# Screening crystals of space group Cm for a chosen shear modulus

Among 11 crystals of space group Cm, we are looking for one with a shear modulus of 16.91 GPa, within 2.00 GPa. We compute the shear modulus for one crystal after another, using SevenNet-0+D3(BJ) in SevenNet 0.13.0. The table below lists the mean nearest-neighbour distance for each candidate, taken from earlier calculations.

| candidate | mean nearest-neighbour distance (Å) |
|---|---|
| Al2GaTl3TeSe5 | 2.5098 |
| TaNbGa2O8 | 1.9025 |
| CdH2O2 | 1.2428 |
| Y2SiGeO7 | 1.7895 |
| La2SiGeO7 | 1.8176 |
| Sc2SiGeO7 | 1.7565 |
| NaLi3Ta2Nb2O12 | 1.9124 |
| Bi2Sb4Te7Se2 | 2.9849 |
| Mn2Cd2Te3Se | 2.6353 |
| WMoTe4 | 2.7159 |
| AlGaInP3 | 2.3851 |

Among crystals of space group Cm, earlier results show that a larger mean nearest-neighbour distance mostly comes with a lower shear modulus. This guides which candidate we try next. Starting with Sc2SiGeO7, the shear modulus is 56.31 GPa. Too high. Bi2Sb4Te7Se2, whose mean nearest-neighbour distance is 2.9849 Å, is larger in mean nearest-neighbour distance and gives 12.53 GPa. From the last two results, a straight line says we need a mean nearest-neighbour distance of roughly 2.8620 Å. Among the remaining crystals, WMoTe4 is nearest with 2.7159 Å. Its result is 17.47 GPa. This is the crystal we were looking for, so the search ends here.